The question was at which isotropic strain the volume per atom of KTaO3 (cubic perovskite) would reach 12.90 Å³, within 0.06 Å³. Calculations with PBEsol in the unnamed code were used to answer it. No settings other than 0, +0.6, +1.2, +1.8, +2.4 and +3 % could be used for the runs.

Starting at +2.4 %, the calculation gave 13.59 Å³. The value obtained so far was too high. Since a stretched lattice has more volume per atom, the next run used +1.2 %, which gave 13.12 Å³. By a linear estimate through the last two points, the target lay at about +0.64 %. At +0.6 %, the nearest setting that could be used, the result was 12.89 Å³. With 12.89 Å³ at +0.6 %, the target was met, and no further runs were needed. The search had taken three runs.